At what biaxial strain in the (001) plane does the mean nearest-neighbour distance of Sc2TaVO8 (I-4) come to 1.8793 Å, within 0.0010 Å? To answer this, we carried out MACE-MPA-0 calculations with MACE 0.3.16. Runs could be performed only at -3, -2, -1 and 0 %.

The search begins at -2 %, with a result of 1.8714 Å. At this point the value is too low. It is known that stretching a crystal usually moves its atoms apart. Following this, we chose 0 %, which gives 1.8879 Å. Fitting a straight line to the last two points gives an estimate of about -1.0 %. The next run is at the nearest available setting, -1 %, and gives 1.8796 Å. This is within the tolerance of the target, and the search ends here.

To make the procedure easier to follow, the runs described above are listed here in the order they were made.

```
strain (%)  mean nearest-neighbour distance (Å)
-2                                       1.8714
0                                        1.8879
-1                                       1.8796
```